With r2SCAN in VASP 6.6.1, the mean nearest-neighbour distance of 13 crystals of space group P4mm that contain sulfur is calculated in turn to find one within 0.01 Å of 2.59 Å.

Each candidate comes with a known mean atomic mass, listed below.

| candidate | mean atomic mass (u) |
|---|---|
| WMoS6 | 59.0 |
| ZnSn2Pb3S6 | 93.1 |
| SrHfSb2S2 | 95.6 |
| ZnPbS2 | 84.2 |
| CaHfSb2S2 | 87.7 |
| Sr2Cu2SeSF2 | 56.4 |
| BaHfSb2S2 | 103.9 |
| CsNa2CuS2 | 51.1 |
| SrHfS3 | 72.5 |
| HfPbSb2S2 | 115.6 |
| Mg3Pb3Se4S2 | 89.5 |
| Ba2TiSnS6 | 63.4 |
| TiPbS3 | 70.2 |

Among crystals of space group P4mm that contain sulfur, a higher mean atomic mass mostly goes with a larger mean nearest-neighbour distance, according to earlier results. The search uses this. First comes CaHfSb2S2, which gives 2.69 Å. This is more than the target, which points toward a lower mean atomic mass. SrHfS3, with 72.5 u, gives 2.58 Å. Being close enough to 2.59 Å, this crystal ends the search.